Here is the search for a formation energy of −0.3970 eV/atom, within 0.0100 eV/atom, among 14 crystals of space group Cm that contain phosphorus. The formation energy was calculated for one candidate at a time, with PBEsol in Quantum ESPRESSO. The table below gives the volume per atom for each candidate, taken from earlier calculations.

<table>
<tr><th>candidate</th><th>volume per atom (Å³)</th></tr>
<tr><td>GaB3P4</td><td>13.427</td></tr>
<tr><td>Al2Ga2As3P</td><td>22.126</td></tr>
<tr><td>Ga2In4Sb3P3</td><td>27.683</td></tr>
<tr><td>Al5GaP4N2</td><td>16.566</td></tr>
<tr><td>GaAlP2</td><td>20.276</td></tr>
<tr><td>WMoAsP3</td><td>14.973</td></tr>
<tr><td>Al6SbAs4P</td><td>23.398</td></tr>
<tr><td>AlGa3As2P2</td><td>21.410</td></tr>
<tr><td>Al2GaInSbAsP2</td><td>24.068</td></tr>
<tr><td>Al2GaAsP2</td><td>21.128</td></tr>
<tr><td>AlIn4As3P2</td><td>25.843</td></tr>
<tr><td>Al6SbAs3P2</td><td>22.944</td></tr>
<tr><td>AlB2PN2</td><td>12.023</td></tr>
<tr><td>AlGa2AsP2</td><td>21.032</td></tr>
</table>

Within crystals of space group Cm that contain phosphorus, earlier results point to a higher formation energy for those with a larger volume per atom in most cases, so I used that as a guide.

The first candidate was AlGa2AsP2, with a formation energy of −0.4222 eV/atom.

With the result too low, I turned to Al2Ga2As3P, which has a larger volume per atom (22.126 Å³), and obtained −0.3930 eV/atom.

This crystal fits the target, so no further candidates needed checking.